## A chosen volume per atom sought among crystals that contain bromine

Sought among 14 crystals that contain bromine: a volume per atom of 41.6 Å³, within 0.8 Å³. Candidates are calculated one at a time with PET-OMat-S in UPET.

Known mean atomic mass of each candidate:

\begin{tabular}{lrr}
\hline
candidate & structure & mean atomic mass (u) \\
\hline
Cs2Ge2I3Br3 & Pmmm & 103.15 \\
CsRbPdIBr5 & Imm2 & 94.58 \\
Zn4CBr4 & I4/mmm & 65.91 \\
Cs3BiSbBr9 & P3m1 & 103.47 \\
Mg2SbBr & P-6m2 & 62.57 \\
Li2BrCl & Amm2 & 32.31 \\
NaLiBrCl & R3m & 36.32 \\
Mg4CBr4 & I4/mmm & 47.65 \\
CsGeI2Br & Fmmm & 107.85 \\
Cd4CBr4 & I4/mmm & 86.81 \\
Cs4Cd3PbBr12 & Im-3m & 101.75 \\
Sc2PBr2Cl & Pmmm & 52.69 \\
KGaBr3 & R3c & 69.71 \\
Cs2NaYBr6 & Fm-3m & 85.71 \\
\hline
\end{tabular}

The search is guided by earlier results for crystals that contain bromine: where the mean atomic mass is higher, the volume per atom is mostly larger as well.

Candidate 1 is Mg4CBr4, with a volume per atom of 20.2 Å³.

Since the result falls short, the next pick has a higher mean atomic mass: Cs3BiSbBr9 at 103.47 u, yielding 41.8 Å³.

Match found after two runs: this crystal meets 41.6 Å³ within tolerance.